Sought: the biaxial strain in the (001) plane at which LuAl6Cu6 (Immm) has a mean nearest-neighbour distance of 2.568 Å, within 0.002 Å. Calculations with PET-OMat-S in UPET 0.3.1. Calculations can be run at -1.6, -0.8, 0, +0.8 and +1.6 % and at no other settings.

The first run, at +1.6 %, gives 2.591 Å. 0 % comes next, because the value is too high and stretching a crystal usually moves its atoms apart. It yields 2.583 Å. Correct direction but too small a step. Run at -0.8 % gives 2.568 Å. The search is complete after three runs, as this result lies within tolerance.